This experiment determines, with PBEsol in the unnamed code, the biaxial strain in the (010) plane at which Co3Ni3As4P2 (Cm) has a volume per atom within 0.010 Å³ of 12.779 Å³. Only the settings -0.8, 0, +0.8 and +1.6 % are available for the calculations.

An initial run at 0 % returns 12.881 Å³.

The current result is too high. It is known that stretching a crystal usually gives it more volume, so the search moves to -0.8 %, where the value is 12.783 Å³. The result agrees with the target of 12.779 Å³ to within the tolerance, so the search is complete after two runs.